Which of 13 crystals of space group Cm that contain selenium has a density of 5.67 g/cm³, within 0.10 g/cm³? The density is calculated for one candidate at a time with MACE-MPA-0 in MACE 0.3.16.

The mean atomic mass of each candidate is already known:

<table>
<tr><th>candidate</th><th>mean atomic mass (u)</th></tr>
<tr><td>Hg4Se3S</td><td>133.9</td></tr>
<tr><td>MgZn2Te2Se</td><td>81.5</td></tr>
<tr><td>Nb5Se3S</td><td>81.5</td></tr>
<tr><td>Bi2Sb2Te4SeS</td><td>128.3</td></tr>
<tr><td>K2Na3Ag3Se4</td><td>65.6</td></tr>
<tr><td>Ge2BiSbTeSe4</td><td>102.2</td></tr>
<tr><td>Zn3TeSeS</td><td>72.5</td></tr>
<tr><td>HfSnSe2S2</td><td>86.5</td></tr>
<tr><td>CaMg3Se4</td><td>53.6</td></tr>
<tr><td>MnZnSeS</td><td>57.8</td></tr>
<tr><td>Tl3AsSe2S</td><td>125.4</td></tr>
<tr><td>Zn5SeS4</td><td>53.4</td></tr>
<tr><td>MgZn2CdSe4</td><td>72.9</td></tr>
</table>

Candidates are selected according to a trend among crystals of space group Cm that contain selenium: earlier results show that a higher mean atomic mass mostly goes with a higher density. For Bi2Sb2Te4SeS, the first candidate, the density comes out as 6.35 g/cm³. The value is too high. Tl3AsSe2S is calculated next, because its mean atomic mass of 125.4 u is lower. The result is 6.68 g/cm³. The value for Tl3AsSe2S runs against the expected trend, and mean atomic mass alone does not determine the outcome. To lower the result, Ge2BiSbTeSe4, with a lower mean atomic mass of 102.2 u, is calculated next: 5.70 g/cm³. The search ends here, as this crystal fulfils the requirement.